This study identifies, by calculation, the pressure required for the longitudinal speed of sound of Al4C3 (R-3m) to equal 11.19 km/s within 0.04 km/s. All runs use PBEsol as implemented in VASP. Runs are available exclusively at 0, 5, 10, 15 and 20 GPa, and no intermediate settings were examined.

The first calculation, at 0 GPa, gives 10.34 km/s. The starting setting lay at the end of the available range and produced a value that was too low. Only settings on one side are thus admissible, and 5 GPa, tested next, gives 10.60 km/s.

A straight line through the last two runs reaches the target at approximately 16.3 GPa. The nearest available setting, 15 GPa, gives 11.01 km/s. From a linear estimate through the last two points, the target should lie at roughly 19.4 GPa. At 20 GPa, the closest available setting, we obtain 11.19 km/s. The result agrees with 11.19 km/s to within the tolerance, so the search ends here, after four runs in total.